Which strain along [001] under uniaxial stress gives MgCrO4 (Cmcm) the wanted volume per atom

Here I determine the strain along [001] under uniaxial stress at which MgCrO4 (Cmcm) reaches a volume per atom of 12.008 Å³, within 0.020 Å³, by calculation with PBEsol in VASP 6.6.1. Only the following settings can be computed: -2, -1, 0, +1 and +2 %.

The first run, at 0 %, gives 12.087 Å³. With the value too high, I use the fact that stretching a crystal usually gives it more volume and pick -1 % next. This gives 12.009 Å³. With this I have met the target of 12.008 Å³ after two runs.